We search for the thickness of a film with (010) faces that brings the density of states near the Fermi level of NiGe (Pnma) to 0.555 states/eV per atom, with a tolerance of 0.004 states/eV per atom. Each run uses PBE in the unnamed plane-wave code. Only the settings 3.5, 5.2, 7 and 8.7 Å are available for runs.

At 5.2 Å, the first calculation yields 0.572 states/eV per atom. The result exceeds the target. A second run at 7 Å is needed to see the trend, and it yields 0.554 states/eV per atom. The deviation from the target of 0.555 states/eV per atom is within the tolerance, so no further runs are needed.